# Search over pressure for a target density in La2MoN2O2 (P-6m2)

Calculations with PBEsol in VASP are used to find the pressure at which the density of La2MoN2O2 (P-6m2) equals 7.33 g/cm³ to within 0.04 g/cm³. Only 0, 5, 10 and 20 GPa are available as settings for the runs.

The first run, at 20 GPa, gives 7.68 g/cm³.

The result so far is too high, and pressure raises the density. On that basis the search continues with 5 GPa, which returns 7.15 g/cm³.

A straight line through the two latest points meets the target near 10.1 GPa, so 10 GPa is chosen. Result: 7.34 g/cm³.

That meets the target of 7.33 g/cm³ within the set tolerance, so no further runs are needed.